Crystals with the cubic perovskite structure that contain oxygen selected by their refractive index at 193 nm

We ask which of 10 crystals with the cubic perovskite structure that contain oxygen has a refractive index at 193 nm of 1.8, within 0.1. The refractive index at 193 nm is calculated with HSE06 in VASP, one candidate at a time. As a starting point, the following table gives the band gap of each candidate, taken from earlier calculations.

| candidate | band gap (eV) |
|---|---|
| ZrGeO3 | 2.53 |
| TiGeO3 | 3.17 |
| GeSnO3 | 3.03 |
| GeSiO3 | 3.51 |
| SrTiO3 | 3.33 |
| LaYO3 | 3.47 |
| HfGeO3 | 2.64 |
| LaAlO3 | 4.90 |
| CaTiO3 | 3.40 |
| LaInO3 | 3.25 |

Earlier results for crystals with the cubic perovskite structure that contain oxygen show that those with a larger band gap mostly have a higher refractive index at 193 nm. This trend guides the choice among the candidates.

A first calculation on LaInO3 yields 2.6. Since the value is too high, we move to a crystal with a smaller band gap, namely ZrGeO3 at 2.53 eV. Its result is 1.8. Since this result falls within the tolerance, this is the crystal that was sought, found after two runs.